The uniaxial strain along z is sought at which Cu3SbS4 (I-42m) has a volume per atom of 18.51 Å³, to within 0.03 Å³. The volume per atom is calculated with PBEsol using the unnamed plane-wave code. Runs can be performed at -3, -2.25, -1.5, -0.75 and 0 %, and at no other setting.

Starting at 0 %, the calculation returns 18.95 Å³. It is known that stretching a crystal usually gives it more volume. As the value was too high, the search moved to −1.5 %, and the result was 18.67 Å³.

Linear estimation from the last two runs places the target near −2.36 %. The closest available setting, −2.25 %, gives 18.53 Å³. This is within the tolerance, and the search was stopped after three runs.

For reference, the runs are tabulated below in the order in which they were made.

| strain (%) | volume per atom (Å³) |
|---|---|
| 0 | 18.95 |
| −1.5 | 18.67 |
| −2.25 | 18.53 |